### Share of Zn replaced by Cd as a control on the density of ZnO (zinc blende)

The task is to find the share of Zn replaced by Cd at which the density of ZnO (zinc blende) reaches 5.5 g/cm³, within 0.1 g/cm³, using PBE calculations in SIESTA. Only the settings 0, 25, 50, 75 and 100 % were available for the runs.

At 25 %, the first run yields 5.7 g/cm³. A second run at 0 % is needed, because the value is too high and one point alone does not show the direction. It gives 5.4 g/cm³. Here the target of 5.5 g/cm³ is met within the tolerance, after two runs in total. Between the runs, an interpolation places the setting for exactly 5.5 g/cm³ near 8.3 %.